For Al2SbAs (P-4m2), I searched for the biaxial strain in the (001) plane that brings the mean nearest-neighbour distance to 2.517 Å ± 0.002 Å. All runs used PBEsol+SOC in VASP 6.6.1. Calculations can be carried out at -2, -1, 0, +1 and +2 % and at no other setting.

Starting point: 0 %, result 2.535 Å. The last value was too high. Because stretching a crystal usually moves its atoms apart, I chose -1 % for the next run, and it gave 2.526 Å. From a straight line through the last two runs I expected the target near -2.0 %. The run at -2 %, the nearest setting, gave 2.517 Å. The result lies within the tolerance of the target, so no further runs are needed.